Search over biaxial strain in its plane for a chosen ionisation energy of HfSn3Se6S2 (single layer)

The aim was to find the biaxial strain in its plane at which the ionisation energy of HfSn3Se6S2 (single layer) reached 6.00 eV, within 0.01 eV. Calculations with PBEsol in Quantum ESPRESSO were used. Runs were possible only at -1.5, -0.75, 0, +0.75 and +1.5 %.

The search started at 0 %, which gave 6.08 eV. Since the result was too high and the direction was not yet known, a run at +0.75 % was added. It returned 6.15 eV. The last two results, joined by a straight line, pointed to about -0.86 %. The nearest setting was -0.75 %, which gave 6.00 eV. This was within the tolerance, and the search for 6.00 eV ended after three runs.